Searching among crystals that contain potassium for a given elastic constant C33

This section searches 12 crystals that contain potassium for a crystal with an elastic constant C33 of 108.0 GPa, to within 9.0 GPa. Each candidate in turn is calculated in SIESTA with PBEsol. For every candidate the formation energy is already known from earlier calculations. The table below collects these values.

| candidate | structure | formation energy (eV/atom) |
|---|---|---|
| KAu3Se2 | P-3m1 | −0.27 |
| RbKSn2O3 | R-3m | −1.49 |
| KNaNb2O6 | R3m | −2.74 |
| K2MgF4 | I4/mmm | −3.39 |
| KSnSb | P6_3mc | −0.37 |
| KTaO2 | P6_3/mmc | −2.30 |
| CsKBr2 | P-3m1 | −2.04 |
| K4SnP2 | R-3m | −0.20 |
| KCrS2 | R-3m | −1.14 |
| KNaI2 | R-3m | −1.67 |
| K2Na3Cl5 | I4/mmm | −2.03 |
| KNaTe | P4/nmm | −1.05 |

Previous results for crystals that contain potassium indicate that a higher formation energy mostly comes with a lower elastic constant C33. Candidates are chosen with this in mind.

The search starts with KSnSb. Its elastic constant C33 is 33.7 GPa.

Being too low, the value points to a lower formation energy. Accordingly, KCrS2 (−1.14 eV/atom) is calculated next, giving 109.0 GPa.

Here the target of 108.0 GPa is met, and the crystal in question has been found after two runs.